Searching over biaxial strain in the (0001) plane for a target mean nearest-neighbour distance in SnSe2 (CdI2 type)

Using r2SCAN+rVV10 in VASP, I searched for the biaxial strain in the (0001) plane that brings the mean nearest-neighbour distance of SnSe2 (CdI2 type) to 2.7258 Å, within 0.0020 Å. Runs can be done at -1, 0, +1 and +2 % and at no other setting.

I started at 0 %, which gave 2.7161 Å. The value so far is too low. Since stretching a crystal usually moves its atoms apart, I moved to +1 %, which gave 2.7270 Å. Since this lies within the tolerance, no further runs were needed. The search took two runs in total. By interpolating between the runs, I place the exact target of 2.7258 Å at about +0.89 %.